The aim is to find the strain along [110] under uniaxial stress that brings the minimum direct gap of MgO (rock salt) to 8.012 eV within 0.006 eV, using GLLB-SC calculations performed in GPAW 26.7.0. Structural relaxation preceded the calculations and was carried out with PBE. The available runs are restricted to the settings -1.5, -0.75, 0, +0.75 and +1.5 %.

At 0 %, the first run yields 7.979 eV.
The value is too low, but one run alone does not indicate the direction of change, so a second run follows at +1.5 %, giving 7.789 eV.
Since the last step increased the distance to the target, the setting is changed to −0.75 %, on the opposite side. The result is 7.999 eV.
The last step brought the result closer without reaching the target. A further step to −1.5 % gives 8.013 eV.
This lies within the tolerance, and the search is complete after four runs.